Our search covers 11 crystals that contain zinc. The target is a minimum direct gap of 1.24 eV with a tolerance of 0.06 eV. Each step is one calculation with PBE in CP2K. Earlier calculations give the formation energy of each candidate. The table below lists these values.

| candidate | structure | formation energy (eV/atom) |
|---|---|---|
| CaZnAsI | R3m | -1.00 |
| Mg3ZnO4 | P2_1/m | -2.32 |
| Zn2TeS | P-4m2 | -0.57 |
| ZnGeN2 | R-3m | 0.25 |
| MgZn2S3 | P3m1 | -1.01 |
| Zn4Se3S | Pm | -0.72 |
| Y2ZnO4 | R3m | -2.84 |
| ZnCdGe2O6 | R3 | -1.42 |
| ZnHgF4 | I4_1/amd | -1.73 |
| ZnHgSn2O6 | R3 | -1.12 |
| Mg3ZnS4 | P-6m2 | -1.15 |

In earlier results for crystals that contain zinc, crystals with a higher formation energy mostly show a smaller minimum direct gap. The choice of candidate follows this trend.

First in line is Mg3ZnS4. The calculated minimum direct gap is 1.53 eV. That is too high, so next we pick a crystal with a higher formation energy: Zn4Se3S, at -0.72 eV/atom. It gives 1.24 eV. We are now within the tolerance, so this is the crystal the search was meant to find.